# Screening crystals of space group P3m1 for a target density

To identify which of 12 crystals of space group P3m1 has a density of 5.1 g/cm³, within 0.3 g/cm³, candidates are calculated singly with PET-MAD-S 1.6 in UPET 0.3.1. Each candidate is listed below with its mean atomic mass, which is already known.

| candidate | mean atomic mass (u) |
|---|---|
| AlGaIn4N6 | 53 |
| Zn5Cd3S8 | 58 |
| La2Au2GePb | 159 |
| ZrTaNb4N6 | 61 |
| In3SbP2 | 88 |
| Mg4SiGeO8 | 23 |
| InCuNF | 53 |
| Ir7Si2Ge2 | 141 |
| Cd4HgSe5 | 105 |
| TiWC | 81 |
| TiNb3Al2C2 | 51 |
| Hf2Si6Ge3C5 | 50 |

Earlier results for crystals of space group P3m1 show that a higher mean atomic mass mostly comes with a higher density. This trend guides the choice of candidates.

The first candidate is Cd4HgSe5, with a calculated density of 6.0 g/cm³. This is above the target, so the next candidate has a lower mean atomic mass: In3SbP2, with a mean atomic mass of 88 u. It gives 5.1 g/cm³. The result agrees with the target of 5.1 g/cm³ within the tolerance. The search ends with this crystal.